Finding the biaxial strain in the (001) plane that sets the minimum direct gap of SnO2 (rutile)

Here the biaxial strain in the (001) plane is varied until the minimum direct gap of SnO2 (rutile) lies within 0.005 eV of 0.443 eV. Every run uses PBEsol and the program FLEUR MaX-R8.1. Before these calculations were made, each structure was relaxed using PBE. The calculations can be carried out only at the following settings: 0, +0.5, +1 and +1.5 %.

We begin at 0 % and obtain 0.546 eV. The opening run, at an extreme setting, gave too high a value. That leaves settings on a single side. Next is +0.5 %, with a result of 0.508 eV. A straight line through the last two runs reaches the target at about +1.36 %. The nearest available setting is +1.5 %, which gives 0.443 eV. The target is reached at +1.5 %, where the value is 0.443 eV, after three runs.